For TaVCN (P3m1), the biaxial strain in the (10-10) plane that gives a density of 10.24 g/cm³ within 0.03 g/cm³ is determined with PBE, using SIESTA. No settings other than 0, +1.5, +3 and +4.5 % can be used for runs.

The search is started at 0 %, where 10.47 g/cm³ is obtained. Because stretching a crystal usually lowers its density, and the value so far is too high, the search was moved to +1.5 %. A value of 10.25 g/cm³ was found. The tolerance is met, and the search is concluded after two runs.